Here the question is which crystal among 11 films with (001) faces reaches an ionisation energy of 5.9 eV, within 0.1 eV. We calculate the ionisation energy candidate by candidate with PBE+D3 in CP2K 2026.2. Before these calculations, all structures were relaxed with a different method, PBEsol. The table below lists the band gap of every candidate, taken from earlier calculations.

```
candidate,crystal structure,film,band gap (eV)
Al2O3(001),C2/m,10.9 Å,2.697
LiAlO2(001),P4_12_12,7.8 Å,3.816
LaGaO3(001),Pnma,5.5 Å,2.466
MgSiO3(001),C2/c,4.9 Å,3.324
Mg2ZnO3(001),Immm,17.9 Å,1.381
Na3PS4(001),I-43m,10.4 Å,2.482
BaCl2(001),Pnma,18.7 Å,5.115
Mg5Zn2O7(001),C2/m,13.2 Å,1.968
Hg2P3Cl(001),C2/c,3.7 Å,1.933
KCl(001),rock salt,9.4 Å,5.060
BaI2(001),Pnma,21.1 Å,3.525
```

For films with (001) faces, earlier results suggest that a larger band gap mostly goes with a higher ionisation energy. This trend helps us decide which candidate to try next. We begin the search with Al2O3(001), obtaining an ionisation energy of 6.7 eV. Because the value is above the target, we look for a smaller band gap and take Mg2ZnO3(001) (1.381 eV). Its result is 4.2 eV. A straight line through the last two results puts the target at a band gap of about 2.276 eV. Of the candidates left, LaGaO3(001) is closest, at 2.466 eV. It gives 5.4 eV. Since we are below the target, the next candidate should have a larger band gap. We choose Na3PS4(001), whose band gap is 2.482 eV, and get 5.8 eV. This crystal is therefore the one we were looking for, and the search ends here.